Among films that contain germanium, a crystal with the right work function

Calculations with PBEsol in GPAW, one candidate at a time, are used to find which of 14 films that contain germanium has a work function of 4.56 eV, allowing 0.03 eV.

Earlier calculations already provide the mean nearest-neighbour distance of each candidate, listed in the table below.

```
candidate        crystal structure                    film  mean nearest-neighbour distance (Å)
SrGe2(11-20)             CdI2 type                   8.2 Å                                 2.76
SiGe2Pb(11-20)                 R3m                  10.4 Å                                 2.49
Pt4Si2GeSn(001)                  –  7 Å, Sn at the surface                                 2.43
Si3GeC2(100)                 I-4m2                   9.8 Å                                 1.96
W2Si3Ge(010)                  Amm2                   6.9 Å                                 2.54
CdNiGeSn(10-10)                  –  7 Å, Ge at the surface                                 2.49
NiGe(110)                     Pnma                   5.8 Å                                 2.26
Co3Ge2(11-20)                P-6m2                   3.9 Å                                 2.39
RuGe(001)                    P2_13                   7.2 Å                                 2.47
Si2GeC(11-20)                 P3m1                   3.5 Å                                 1.92
TaWGe4(0001)                     –   9 Å, W at the surface                                 2.58
ZrGe(100)                NiAs type                   9.4 Å                                 2.69
Si4GeC(100)                   Imm2                   5.4 Å                                 2.13
WGe2(110)                   I4/mmm                   7.0 Å                                 2.58
```

Earlier results for films that contain germanium offer a useful guide: among them, a larger mean nearest-neighbour distance mostly goes with a smaller work function. That pattern shapes the choice of which candidate to try.

To start with, CdNiGeSn(10-10) is calculated and gives 4.34 eV.

That is too low, so the next candidate should have a smaller mean nearest-neighbour distance: NiGe(110), with 2.26 Å. It gives 4.56 eV.

This result is close enough to the target of 4.56 eV, which makes this crystal the one sought.